Suppose we want the volume per atom of Al2O3 (R-3c) to be 12.4 Å³, within 0.3 Å³. At which share of Al replaced by Y does this happen? We find out through calculations with r2SCAN, run in the unnamed plane-wave code. Only 0, 25, 50, 75 and 100 % are available as settings for the runs, and any answer must be chosen from among them.

Our first calculation, at 25 %, yields 9.6 Å³. The value falls short of the target, but we need a second point to see the trend. At 75 % we obtain 12.6 Å³. This is close enough to 12.4 Å³ to count as a match, so no further runs are needed. In total we made two runs.